The search looks for the strain along [001] under uniaxial stress that brings the minimum direct gap of ScTa2AlO8 (P2) to 3.59 eV within 0.01 eV, using PBEsol calculations in VASP 6.6.1. Each run must use one of the following settings: 0, +1, +2 and +3 %.

Starting at 0 %, the result is 3.78 eV.

The value from the first run, made at an end of the range, is too high. The settings left all lie on one side. The next run uses +2 % and yields 3.66 eV.

Drawing a straight line through the last two runs puts the target at about +3.2 %. The run at +3 %, nearest to it, gives 3.59 eV.

This meets the target 3.59 eV within the tolerance. The search ends here, after three runs.